**Search among crystals that contain selenium for a crystal with the wanted minimum direct gap**

Candidates come from a set of 12 crystals that contain selenium, and PBE+D3(BJ) calculations in Quantum ESPRESSO 7.5 give the minimum direct gap of each in turn until one reaches 1.30 eV, within 0.09 eV. A relaxation with PBE precedes these calculations and supplies the crystal structures. The table below lists the known mean atomic mass for every candidate.

```
candidate,mean atomic mass (u)
Zn4Cd4SeS7 (P3m1),63.4
K5LiSe3 (P-62m),48.8
Be4Se3S (P-43m),38.1
Mg2Cd2TeSe3 (Pmm2),79.7
Mg3HgSe2S2 (Pmm2),61.9
Zn4TeSe2S (P3m1),72.4
Zn2TeSe (P3m1),84.3
Bi2SeO2 (I4/mmm),105.8
CdSeO4 (Cmcm),42.6
MgSeO4 (Cmcm),27.9
ZnCdSe2 (Pmc2_1),83.9
Cd3HgSe2S2 (Pmm2),95.0
```

For crystals that contain selenium, earlier results indicate that the mean atomic mass and the minimum direct gap mostly move in opposite directions. The search therefore picks candidates by their mean atomic mass.

For the first candidate, Cd3HgSe2S2, the calculation yields a minimum direct gap of 0.23 eV. Since the value is too low, the next choice is Zn4Cd4SeS7, with a lower mean atomic mass of 63.4 u. The calculation returns 1.13 eV. The last two results suggest, by a linear estimate, a mean atomic mass of about 57.4 u, so the next candidate is Mg3HgSe2S2 (61.9 u). Its result is 1.31 eV. The search therefore ends with this crystal as the one sought.